I search 11 crystals that contain boron for a mean nearest-neighbour distance of 1.60 Å ± 0.03 Å, calculating one candidate after another with LDA in GPAW. Each candidate's mean atomic mass is known in advance. The table gives it.

```json
[
  {"candidate": "AlGaBAs3 (P3m1)", "mean atomic mass (u)": 55},
  {"candidate": "BN (wurtzite)", "mean atomic mass (u)": 12},
  {"candidate": "YRu3B2 (P6/mmm)", "mean atomic mass (u)": 69},
  {"candidate": "B3P2N (Cmcm)", "mean atomic mass (u)": 18},
  {"candidate": "Ta3SiB2 (P-3m1)", "mean atomic mass (u)": 99},
  {"candidate": "InBAsN (P3m1)", "mean atomic mass (u)": 54},
  {"candidate": "W3Mo3B2P2 (Amm2)", "mean atomic mass (u)": 92},
  {"candidate": "BSb (wurtzite)", "mean atomic mass (u)": 66},
  {"candidate": "CeIr3B (Pm-3m)", "mean atomic mass (u)": 146},
  {"candidate": "LiGeBO4 (I-4)", "mean atomic mass (u)": 22},
  {"candidate": "Al2B2Sb3P (P-6m2)", "mean atomic mass (u)": 59}
]
```

Earlier results for crystals that contain boron show that those with a higher mean atomic mass mostly have a larger mean nearest-neighbour distance. I use this to guide the choice.

My first run is for AlGaBAs3. The mean nearest-neighbour distance is 2.25 Å.

The result is above the target. Next is BN, whose mean atomic mass is lower at 12 u. It gives 1.55 Å.

Drawing a straight line through the last two points, I expect the target at a mean atomic mass of roughly 15 u. I pick B3P2N (18 u) and get 1.58 Å.

B3P2N gives 1.58 Å, close enough to 1.60 Å. That took three runs in all.